## The volume per atom of LuS (rock salt) as a function of biaxial strain in the (110) plane

For LuS (rock salt) I wanted the biaxial strain in the (110) plane at which the volume per atom reaches 18.85 Å³, within 0.03 Å³. I searched for it with PET-OMat-S calculations in UPET 0.3.1. The settings are limited to -3, -2, -1 and 0 %, so any run has to use one of them.

I began with a run at 0 % and got 19.44 Å³. The value so far is too high. Since stretching a crystal usually gives it more volume, I moved to -1 %, which gave 19.24 Å³. Drawing a straight line through the last two results, I expected the target near -2.9 %. The closest setting I could use was -3 %, which gave 18.86 Å³. Since this lies within the tolerance, no further runs were needed. The search took three runs in total.

Here is the complete list of runs, in the sequence in which I made them:

```
strain (%)  volume per atom (Å³)
0                          19.44
-1                         19.24
-3                         18.86
```